## Finding a crystal with a set degree of spin polarisation near the Fermi level among crystals that contain calcium

Of 9 crystals that contain calcium, we looked for one with a degree of spin polarisation near the Fermi level of 100.32 % to within 3.00 %, calculating the degree of spin polarisation near the Fermi level with r2SCAN in the unnamed plane-wave code for one candidate at a time. The structures had been relaxed beforehand with PBEsol.

The table gives the mean atomic mass of each candidate, known in advance.

```
candidate,structure,mean atomic mass (u)
CaRuO3,cubic perovskite,37.83
SrCaRu2O6,P4/mmm,42.58
SrCaRu2O6,I-42m,42.58
CaMnBi2,P4/nmm,128.24
BaCaRu2O6,P4/mmm,47.55
CaTiAsBr,Pmm2,60.69
BaCaRu2O6,Pm,47.55
CaFeSO,P6_3mc,36.00
CaMnAsBr,Pmm2,62.46
```

The choice was guided by earlier results for crystals that contain calcium: a higher mean atomic mass mostly went with a lower degree of spin polarisation near the Fermi level.

First, BaCaRu2O6 (Pm) was calculated and gave 70.72 %. This was too low, so the next candidate had a lower mean atomic mass: CaFeSO, at 36.00 u. It gave 100.00 %. It met the target of 100.32 %, so no further crystals were examined.